Calculations with MACE-MPA-0 in MACE are used to determine the biaxial strain in the (100) plane at which MnFe2Ni5Pd4 (Pmm2) has a density of 9.534 g/cm³, within 0.010 g/cm³. Calculations are available only at -1.2, 0, +1.2 and +2.4 %, so the question can be answered only for these settings.

Starting at 0 %, the calculation returns 9.427 g/cm³.

As the result is too low and stretching a crystal usually lowers its density, the search moves to −1.2 %. That run gives 9.533 g/cm³. This lies within the tolerance, and the search ends.